The task is to find, among 12 crystals that contain selenium, one whose minimum direct gap is 1.470 eV within 0.090 eV. Calculations use G0W0@PBE in VASP 6.6.1, one crystal at a time. The structures used here were relaxed with LDA in advance. The table gives the known mean atomic mass for every candidate.

| candidate | structure | mean atomic mass (u) |
|---|---|---|
| ZnSe | zinc blende | 72 |
| GaTlSe2 | I4/mcm | 108 |
| Cd3SeS2 | P3m1 | 80 |
| MgZn2Se3 | P3m1 | 65 |
| K2PtSeS | Pmmm | 77 |
| Mg4Te3Se | P3m1 | 70 |
| ZnSe | wurtzite | 72 |
| K2SeO | P6_3mc | 43 |
| PbSe | rock salt | 143 |
| InTlSe2 | I4/mcm | 119 |
| CdSe | zinc blende | 96 |
| LiAlSe2 | R-3m | 48 |

Earlier results for crystals that contain selenium show that those with a higher mean atomic mass mostly have a smaller minimum direct gap. This guides the choice here. The first candidate is Mg4Te3Se. Its minimum direct gap comes out at 3.347 eV. Too high, so next is InTlSe2, with its higher mean atomic mass (119 u). It comes out at 0.939 eV. The last two results, on a straight line, call for a mean atomic mass near 108 u. GaTlSe2 comes closest with 108 u and gives 0.806 eV. GaTlSe2 goes the wrong way despite its mean atomic mass. Other factors count too, and the search continues. To bring the value up, CdSe follows, whose mean atomic mass of 96 u is lower. Result: 1.421 eV. That matches the target of 1.470 eV, so this is the crystal sought. The search ends after four runs.